Looking among 10 crystals of space group R3m for a maximum zone-centre phonon frequency without LO shift of 315.3 cm⁻¹ within 10.0 cm⁻¹. Maximum zone-centre phonon frequency without LO shift is calculated for one candidate at a time, with PBE+D3(BJ) in CP2K.

From earlier calculations, the candidates have the following volumes per atom.

```
candidate   volume per atom (Å³)
GaInP2                     23.00
AlBSbAs                    20.93
Zn4CdTe2S3                 24.19
InBSbAs                    23.27
GaBSbAs                    20.61
Si3C                       14.21
GaInBiP                    28.77
GaInS2                     23.76
AlGaIn2Sb4                 32.31
CdHgS2                     25.72
```

Earlier results for crystals of space group R3m show that those with a larger volume per atom mostly have a lower maximum zone-centre phonon frequency without LO shift. This guides the choice.

Run 1 is AlBSbAs, with maximum zone-centre phonon frequency without LO shift at 596.9 cm⁻¹. To bring the result down, GaInBiP was tried, having a larger volume per atom of 28.77 Å³. It gives 322.2 cm⁻¹. That meets the target. The search ends with this crystal after two runs.